Goal: find the pressure at which the volume per atom of Cr (bcc) reaches 10.882 Å³, within 0.020 Å³. We run PBEsol calculations in VASP. The only settings we can calculate are 0, 3, 6 and 9 GPa.

We begin with 0 GPa, which yields 11.110 Å³. We know that pressure lowers the volume per atom. With the value too high, the next setting is 3 GPa, and it returns 10.997 Å³.

Drawing a straight line through the last two points puts the target near 6.1 GPa. At 6 GPa, the nearest option, we obtain 10.889 Å³. The value is close enough to 10.882 Å³, so the search closes after three runs.